# Dependence of the mean nearest-neighbour distance of GaInSbP (Pmm2) on biaxial strain in the (001) plane

For GaInSbP (Pmm2), we seek the biaxial strain in the (001) plane at which the mean nearest-neighbour distance comes to 2.533 Å within 0.001 Å, using PBE calculations in VASP 6.6.1. Calculations are available only at -2.4, -1.6, -0.8 and 0 %, so the answer must be chosen from these settings.

The search begins at 0 % with a value of 2.559 Å. Because stretching a crystal usually moves its atoms apart, a value that is too high calls for a move to -1.6 %. That setting gives 2.541 Å. A straight line through the two latest results gives about -2.31 % for the target. The nearest available setting, -2.4 %, yields 2.533 Å. The result is within the tolerance, which ends the search after three runs.